Lattice parameter b of Ti5Si3Ge2 (P2/m) as a function of pressure

This run series determines the pressure at which the lattice parameter b of Ti5Si3Ge2 (P2/m) reaches 2.7534 Å, within 0.0020 Å. Each run is an r2SCAN calculation in VASP 6.6.1. Runs are possible only at the following settings: 0, 1.5, 3 and 4.5 GPa.

A first calculation is made at 0 GPa. It returns 2.7832 Å. The current value is too high. It is known that pressure usually shortens the lattice parameters. The search therefore moves to 1.5 GPa, which gives 2.7722 Å. A linear estimate from the last two runs puts the target near 4.1 GPa. The closest setting that can be used is 4.5 GPa. It gives 2.7524 Å. This meets the tolerance. The workflow ends the search.